# Finding the biaxial strain in the (0001) plane that gives Si3N4 (P31c) a chosen mean nearest-neighbour distance

The question here is at which biaxial strain in the (0001) plane the mean nearest-neighbour distance of Si3N4 (P31c) reaches 1.7388 Å, within 0.0007 Å. We answer it with calculations using PBE in VASP. Keep in mind that runs exist for -1, -0.5, 0, +0.5 and +1 % only.

We start at -1 %, which gives 1.7327 Å.

The value so far is too low. Since stretching a crystal usually moves its atoms apart, the next run moves to 0 %, which gives 1.7393 Å. Since this is within the tolerance, the search is complete.